In this part I wanted to find out which of 13 crystals of three elements has a shear modulus of 214.42 GPa, within 7.00 GPa. I calculated the shear modulus for one candidate at a time with PBEsol in VASP 6.6.1.

From earlier calculations, I already knew the volume per atom of each candidate. These values are listed here:

```
candidate,volume per atom (Å³)
Cd4TeS3 (P3m1),27.0
Zr3TiC4 (Pm-3m),12.1
Al2NiRh (P4/mmm),12.5
MgHfSe3 (R-3),23.4
Cs2CrF6 (Fm-3m),19.4
NiPtSi2 (Pmn2_1),13.4
Ti2GaC (R-3m),13.3
Rb4ZnP2 (R-3m),37.1
AlB2N3 (Imm2),7.2
SrCaO2 (P-3m1),15.2
LaAlGe (I4_1md),22.8
Cd3PbTe4 (P-43m),37.2
LaGaO3 (cubic perovskite),11.6
```

My choice was guided by a trend in earlier results for crystals of three elements: those with a larger volume per atom mostly have a lower shear modulus.

I started with Rb4ZnP2, which gave 7.70 GPa. This was too low, so I chose a crystal with a smaller volume per atom next: AlB2N3, whose volume per atom is 7.2 Å³. It gave 216.71 GPa. So this is the crystal I was searching for, and I stopped at this point.